The density of TiTaNb5N7 (I4mm) is to be brought to 8.927 g/cm³, within 0.010 g/cm³, by choosing the pressure. Calculations use PET-MAD-S 1.6 in UPET. Only the settings 0, 2, 4 and 8 GPa are available for calculation.

A first calculation at 0 GPa gives 8.869 g/cm³. The last result was too low. The relevant physical fact is that pressure raises the density. Accordingly, 2 GPa was chosen next. This run gave 8.932 g/cm³. This result matches the target of 8.927 g/cm³ within the tolerance. The search ends here, after two runs.